Suppose we need the mean nearest-neighbour distance of TaS2 (single layer) to be 2.54 Å, to within 0.01 Å. At which share of S replaced by Te does that happen? Calculations with PBEsol in GPAW 26.7.0 can tell us. Keep in mind that runs can only be done at the following settings: 0, 25, 62.5, 75 and 100 %.

Starting at 25 %, the result is 2.50 Å.

Since the result is too low and a single run cannot show the direction, we try 0 % next, which gives 2.46 Å.

Using a straight line through the two latest results, the estimate is about 50 %. The closest setting we can use is 62.5 %, and it yields 2.57 Å.

Here no available setting hits the target. Between 25 % and 62.5 %, two neighbours, the results fall on either side of 2.54 Å, and both miss the tolerance. The nearest result comes from 62.5 %: 2.57 Å. A straight-line estimate puts the target at about 46 %.